Of 8 crystals that contain lead, we looked for one with a minimum direct gap of 4.78 eV to within 0.10 eV, calculating the minimum direct gap with PBEsol0 in VASP for one candidate at a time. All structures had first been relaxed with PBEsol. Each candidate's mean atomic mass, known beforehand, is listed here.

```
candidate	structure	mean atomic mass (u)
Ca2HfPbO6	P4/mmm	56.18
SrTi2PbO6	Pmm2	48.65
BaTi2PbO6	Pmm2	53.63
CaTi2PbO6	Pmm2	43.90
Pb2TeSe	P3m1	155.24
Sr2TiPbO6	P4/mmm	52.63
Cs2PbI3Cl3	R3m	106.67
Pb2TeS	R-3m	143.51
```

In earlier results for crystals that contain lead, the minimum direct gap was mostly smaller when the mean atomic mass was higher. The candidates were chosen with this in mind.

1. For the first candidate, Ca2HfPbO6, the minimum direct gap came out as 3.74 eV.
2. Since the result was too low, we chose CaTi2PbO6, with a lower mean atomic mass of 43.90 u. It gave 4.72 eV.

This crystal was the one sought, which ended the search.